This section describes a search for the biaxial strain in the (0001) plane that brings the density of W2SeS3 (P3m1) to 8.810 g/cm³, within a tolerance of 0.030 g/cm³. All runs used GFN1-xTB in tblite. The setting can take only the values -2.4, -1.2, 0, +1.2 and +2.4 %, and no other values were available for the calculations.

At +2.4 %, the first calculation yields 8.283 g/cm³. At this point the value is too low. It is known that stretching a crystal usually lowers its density. Following this, we chose +1.2 %, which gives 8.445 g/cm³. A straight line through the last two runs reaches the target at about -1.5 %. The nearest available setting is -1.2 %, which gives 8.791 g/cm³. The result falls within the tolerance, which completes the search after three runs.

The following table gives the complete list of runs, kept in the order in which they were done.

```
strain (%)  density (g/cm³)
2.4                   8.283
1.2                   8.445
-1.2                  8.791
```